Here we search 12 crystals of space group Amm2 for one with an effective hole mass of 0.32 mₑ, with a tolerance of 0.06 mₑ. Each step is a PBEsol calculation in GPAW for a single candidate. Here is the band gap for each candidate, as found in earlier calculations.

| candidate | band gap (eV) |
|---|---|
| KSn2BiO6 | 1.29 |
| Zn3CdS4 | 1.76 |
| Cs2BaSnBr5Cl | 1.86 |
| NaLaHf2O6 | 3.66 |
| KScHf2O6 | 3.46 |
| Al4SbAs3 | 0.73 |
| HfPbO3 | 2.55 |
| KScSn2O6 | 1.27 |
| MnZn3Te3Se | 0.49 |
| Si15Ge | 0.43 |
| Sr3ZnHF7 | 2.81 |
| TaPb2SbO6 | 0.51 |

Earlier results for crystals of space group Amm2 show that those with a larger band gap mostly have a larger effective hole mass. We can use this to guide our choice.

1. First up is NaLaHf2O6, for which we obtain 1.43 mₑ.
2. Too high. The next candidate should have a smaller band gap, so we take Cs2BaSnBr5Cl, at 1.86 eV, and get 0.34 mₑ.

We are now close enough to the target of 0.32 mₑ, and this crystal is the one we wanted.